The aim is a density of 6.276 g/cm³ for CaTi2PbO6 (P4mm), within 0.040 g/cm³. The pressure required is searched for with PBE in VASP 6.6.1. Calculations are available for 0, 2.5, 5, 7.5 and 10 GPa only.

At 0 GPa, the first run yields 5.449 g/cm³.
So far the value is too low. 2.5 GPa is tried next, since pressure raises the density. It gives 5.895 g/cm³.
From the last two runs, a straight line suggests about 4.6 GPa. The closest setting available is 5 GPa, which yields 6.072 g/cm³.
A linear estimate from the last two runs places the target at about 7.9 GPa, so the nearest available setting, 7.5 GPa, is used. It gives 6.193 g/cm³.
The target is estimated at about 9.2 GPa by a straight line through the last two points. A run at 10 GPa, the nearest available setting, gives 6.293 g/cm³.
At 10 GPa, a value of 6.293 g/cm³ is found, which meets the target. The search required five runs.